**Finding the biaxial strain in the (111) plane that gives LaAlO3 (cubic perovskite) the wanted maximum zone-centre phonon frequency without LO shift**

For LaAlO3 (cubic perovskite), the task is to tune the biaxial strain in the (111) plane until the maximum zone-centre phonon frequency without LO shift is 645.8 cm⁻¹ to within 3.0 cm⁻¹. The calculations were done with PBEsol in the unnamed code. We can only run at -2, -1, 0, +1 and +2 %, which means the closest match among those is the best we can report.

At +1 %, the first calculation comes out at 655.8 cm⁻¹. That's too high, and from one run there's no telling which way to go, so the second run is at 0 %. It gives 672.4 cm⁻¹. The linear estimate from the last two runs is about +1.6 %. I used the nearest available setting, +2 %, and got 639.5 cm⁻¹. So the search ends without a match. The results for +1 % and +2 % bracket 645.8 cm⁻¹, but both are outside the tolerance. The nearest is +2 % at 639.5 cm⁻¹, and a linear interpolation suggests the target would be reached at about +1.6 %.